For Sc2InN3 (I4/mmm), the biaxial strain in the (001) plane is varied until the calculated volume per atom equals 11.68 Å³ within 0.01 Å³. All runs use PET-MAD-S 1.6 in UPET. Only the following settings can be evaluated: -1.5, -1, -0.5 and 0 %.

At 0 %, the initial run gives 11.76 Å³.
The value so far is too high. Since stretching a crystal usually gives it more volume, the next run uses -1 %, which gives 11.62 Å³.
A straight line through the last two runs reaches the target at about -0.57 %. The nearest available setting is -0.5 %, which gives 11.69 Å³.
The result is close enough to the target, and the search stops after three runs.